The target is a mean nearest-neighbour distance of 2.4720 Å, within 0.0300 Å, among 8 crystals of three elements. The mean nearest-neighbour distance is obtained for one candidate at a time from PBEsol calculations in VASP 6.6.1.

The following table gives the mean atomic mass of every candidate, which is known in advance.

```
candidate  structure  mean atomic mass (u)
AlCu5Hg2        Fmmm                  93.2
Ta2MoN3          P-6                  83.3
Mn2CoNi         Pmmm                  56.9
Hf3TiS8         Cmmm                  70.0
BeGeAs2         P3m1                  57.9
Cs2BrCl      Heusler                  95.3
IrRuSe4       P2_1/c                 101.5
SnPb2Se3      I4/mmm                 128.3
```

The choice is guided by earlier results for crystals of three elements, in which those with a higher mean atomic mass mostly also have a larger mean nearest-neighbour distance.

For Ta2MoN3, the first candidate, the calculated mean nearest-neighbour distance is 2.0618 Å. Since the value is too low, a candidate with a higher mean atomic mass follows, namely IrRuSe4 with 101.5 u. The calculation gives 2.4532 Å. This crystal is the one looked for, and no further candidates need to be examined.